### Finding the pressure that gives HfSnO4 (Cmmm) the right maximum zone-centre phonon frequency without LO shift

At what pressure does HfSnO4 (Cmmm) arrive at a maximum zone-centre phonon frequency without LO shift of 790 cm⁻¹, give or take 2 cm⁻¹? The search below answers this with PBEsol calculations in VASP. Because runs can only be performed at 0, 2.5, 5 and 7.5 GPa, the question comes down to choosing among these settings.

The first run, at 7.5 GPa, gives 803 cm⁻¹.

The search began at the edge of the range, where the result turned out too high. That narrowed the options to settings on one side only, and the following run, with 5 GPa, gives 790 cm⁻¹.

This is within the tolerance of the target value, so no further runs are needed.